## Selecting from crystals of space group C222_1 by band gap

Using CP2K with PBEsol, we calculate the band gap of 13 crystals of space group C222_1, one at a time, until one reaches 3.50 eV within 0.20 eV.

The table below gives the known mean atomic mass of every candidate.

| candidate | mean atomic mass (u) |
|---|---|
| GePb3C2 | 119.7 |
| La3TaO7 | 64.5 |
| Sc3TaO7 | 38.9 |
| GeSn3C2 | 75.5 |
| YGaSb2 | 100.5 |
| Ti3Pt3SiGe2 | 100.2 |
| ZnCdHgSe3 | 102.5 |
| SiGeO4 | 27.5 |
| AlPO4 | 20.3 |
| AlGa2Sb3 | 88.6 |
| ScGaSb2 | 89.5 |
| TaAl3O7 | 34.0 |
| LaGaSb2 | 113.0 |

Among crystals of space group C222_1, a higher mean atomic mass has mostly gone with a smaller band gap in earlier results. We use this to pick candidates. We start with LaGaSb2, which gives 0.00 eV. The value is too low, and La3TaO7, having a lower mean atomic mass of 64.5 u, is therefore examined. It gives 3.59 eV. That matches the target of 3.50 eV, so this is the crystal sought.